### Screening crystals that contain bismuth for a target elastic constant C12

Which of 13 crystals that contain bismuth has an elastic constant C12 of 79.2 GPa, within 2.0 GPa? The elastic constant C12 is calculated with PET-OMAD-S in UPET, one candidate at a time.

The volume per atom of each candidate is known from earlier calculations and is listed below.

```
candidate	structure	volume per atom (Å³)
NaBi	P4/mmm	27.8
BBiAsP	R3m	21.3
Ca4Bi2O	I4/mmm	25.7
YPdBi	half-Heusler	24.3
InBiS3	R3c	24.4
Ca5Bi3	P6_3/mcm	31.4
CaPb2Bi2	P-3m1	34.6
InBiS2	P3m1	37.2
LuBi2IO4	P4/mmm	17.8
HgBiAs	R3m	27.3
Bi2TeO2	I4/mmm	19.8
MgNiBi	half-Heusler	19.7
AlGa3Bi4	P-43m	31.8
```

Among crystals that contain bismuth, those with a larger volume per atom have mostly had a lower elastic constant C12 in earlier results, and the search uses this as a guide.

For BBiAsP, the first candidate, the elastic constant C12 comes out as 24.3 GPa.

Since the value falls short of the target, a crystal with a smaller volume per atom is chosen next. This is LuBi2IO4, at 17.8 Å³, which gives 78.4 GPa.

The result agrees with the target of 79.2 GPa within the tolerance. The search ends with this crystal.